The strain along [11-20] under uniaxial stress at which GaAlSb2 (P3m1) reaches a target mean nearest-neighbour distance

We want to find the strain along [11-20] under uniaxial stress at which the mean nearest-neighbour distance of GaAlSb2 (P3m1) reaches 2.6437 Å, within 0.0006 Å. To answer this, we run calculations with PBEsol in VASP. Only the settings -1.5, -0.75, 0, +0.75 and +1.5 % are open to us for calculations.

We begin with a run at 0 %, which gives 2.6552 Å. The current value is too high, and stretching a crystal usually moves its atoms apart. The next setting is therefore −1.5 %. It returns 2.6435 Å. The result falls within the tolerance, so no further run is needed. Interpolation between the runs places the exact value of 2.6437 Å at about −1.474 %.